Crystals of space group R-3m: search for a given density of states near the Fermi level

Goal: find among 9 crystals of space group R-3m a crystal whose density of states near the Fermi level is 0.21 states/eV per atom, within 0.02 states/eV per atom. Each candidate was calculated separately with PBE+rVV10L in VASP 6.6.1. For each candidate, the mean atomic mass was known beforehand:

| candidate | mean atomic mass (u) |
|---|---|
| CaLi4CdSn2 | 52.21 |
| AlIr | 109.60 |
| AuPt | 196.03 |
| SnP3 | 52.91 |
| Ta2Re3 | 184.11 |
| ZrMoN2 | 53.80 |
| GeP3 | 41.39 |
| InP3 | 51.94 |
| Ta2W3 | 182.68 |

For crystals of space group R-3m, earlier results indicated that the density of states near the Fermi level is mostly higher where the mean atomic mass is higher. The choice was guided by this. We started with SnP3, which gave 0.24 states/eV per atom. Since the result was too high, we chose GeP3, with a lower mean atomic mass (41.39 u). Its result was 0.22 states/eV per atom. So this was the crystal in question, found after two runs.